The aim is to identify one of 8 crystals of four elements with a minimum direct gap of 1.285 eV, accurate to 0.080 eV, and MN15-L calculations in VASP are carried out candidate by candidate. Structural relaxation preceded the calculations and was performed with PBEsol.

The following table records the mean atomic mass, already known for every candidate.

| candidate | structure | mean atomic mass (u) |
|---|---|---|
| Ba2NiPtS6 | P3m1 | 72 |
| CdAg2SiS4 | I-42m | 61 |
| Li2CdSiS4 | I-42m | 35 |
| K2CdSiS4 | I-42m | 43 |
| Na2CdSiS4 | I-42m | 39 |
| Ba2NiPtO6 | P3m1 | 62 |
| CdAu2SiS4 | I-42m | 83 |
| Sc2AlInN4 | P2/m | 36 |

Since earlier results for crystals of four elements show that those with a higher mean atomic mass mostly have a smaller minimum direct gap, the mean atomic mass of each candidate offered a guide to where its minimum direct gap would lie. The first calculation, for K2CdSiS4, returns 2.097 eV. Too high a result leads next to CdAg2SiS4, whose mean atomic mass of 61 u is higher, and the calculation gives 1.837 eV. As the result exceeds the target, the search turns to a crystal with a higher mean atomic mass, namely Ba2NiPtS6 (72 u), and obtains 0.656 eV. Joining the last two results by a straight line suggests a mean atomic mass near 66 u. The nearest remaining candidate is Ba2NiPtO6, with 62 u, for which the result is 1.403 eV. After four runs, the search ends without a match. Both the accumulated results and the selection rule point to a mean atomic mass between 62 u and 72 u for the sought crystal, but no remaining candidate lies in this range, and the nearest result, 1.403 eV, belongs to Ba2NiPtO6.